## Searching crystals that contain zirconium for a chosen maximum zone-centre phonon frequency without LO shift

Among 12 crystals that contain zirconium, we want one with a maximum zone-centre phonon frequency without LO shift of 648 cm⁻¹, give or take 20 cm⁻¹. The calculations use MACE-MPA-0 in MACE and treat one candidate per run. For each candidate, the mean nearest-neighbour distance is already available from earlier calculations. The values are as follows.

| candidate | mean nearest-neighbour distance (Å) |
|---|---|
| ZrSiO4 (I4_1/amd) | 1.7299 |
| Zr2HfTaN4 (P-6m2) | 2.2501 |
| ZrC (rock salt) | 2.3646 |
| ZrMoN (P3m1) | 2.1578 |
| ZrRuPb2O6 (Fm-3m) | 2.1879 |
| BaZrAl2O6 (P2_1/c) | 1.8897 |
| BaCaZr2O6 (Fm-3m) | 2.2789 |
| Ca3Zr2Te3S4 (I4mm) | 2.6579 |
| Zr2V3N5 (R-3m) | 2.1368 |
| ZrSiN2O (Cc) | 1.7383 |
| YZr2V (P3m1) | 2.9569 |
| ZrSi2GeO8 (Imm2) | 1.8181 |

In earlier results for crystals that contain zirconium, the maximum zone-centre phonon frequency without LO shift has mostly been lower where the mean nearest-neighbour distance is larger, so the mean nearest-neighbour distance serves as a guide for picking candidates. The first candidate is ZrC, and its maximum zone-centre phonon frequency without LO shift comes out as 359 cm⁻¹. That is too low, so the next candidate has a smaller mean nearest-neighbour distance: BaZrAl2O6, with 1.8897 Å. It gives 934 cm⁻¹. A straight line through the last two results puts the target at a mean nearest-neighbour distance of about 2.1259 Å. Of the candidates left, Zr2V3N5 comes nearest (2.1368 Å), and it gives 491 cm⁻¹. For a target of 648 cm⁻¹, the results so far and the search rule place the required mean nearest-neighbour distance between 1.8897 Å and 2.1368 Å. None of the candidates not yet tried has a mean nearest-neighbour distance in that window, so the search ends without a match after three runs. The best result was 491 cm⁻¹, found for Zr2V3N5.